The task is to find which of 10 crystals of space group P6_3/mmc has a maximum zone-centre phonon frequency without LO shift of 404 cm⁻¹, within 10 cm⁻¹. The maximum zone-centre phonon frequency without LO shift is calculated for one candidate at a time, with revPBE in SIESTA 5.4.2.

The mean nearest-neighbour distance of every candidate is known from earlier calculations. It is listed below.

| candidate | mean nearest-neighbour distance (Å) |
|---|---|
| NiIrSi | 2.4251 |
| K3Sb | 3.6053 |
| K3Bi | 3.6673 |
| InAu2 | 2.8691 |
| Al | 2.8420 |
| NiPdSi | 2.4536 |
| Hf2SN2 | 2.2719 |
| NaNbS2 | 2.6103 |
| NiPtSi | 2.4574 |
| K3P | 3.3563 |

Earlier results for crystals of space group P6_3/mmc show a trend. Those with a larger mean nearest-neighbour distance mostly have a lower maximum zone-centre phonon frequency without LO shift. This guides the choice. The rule applies only to crystals of space group P6_3/mmc.

The first candidate is InAu2. Its maximum zone-centre phonon frequency without LO shift comes out at 142 cm⁻¹. The result is below the target. So a crystal with a smaller mean nearest-neighbour distance comes next: Hf2SN2, at 2.2719 Å. It yields 614 cm⁻¹. The last two results suggest, on a straight line, a mean nearest-neighbour distance of about 2.5376 Å. The nearest candidate still open is NaNbS2 (2.6103 Å). Its result is 399 cm⁻¹. That is the crystal looked for. No further candidates are needed.